# Which biaxial strain in the (001) plane gives NaFeO2 (C2/m) the right density

The question here is at which biaxial strain in the (001) plane the density of NaFeO2 (C2/m) reaches 4.15 g/cm³, within 0.01 g/cm³. We'll answer it with PET-OMat-S calculations in UPET. We can only run it at -1.5, -0.75, 0, +0.75 and +1.5 %, so those are the settings to pick from.

We start at 0 % and get 4.19 g/cm³. We know that stretching a crystal usually lowers its density. With the current value too high, the sensible next step is +0.75 %, and that gives 4.14 g/cm³. This is close enough to 4.15 g/cm³, within the tolerance, so the search is done after two runs.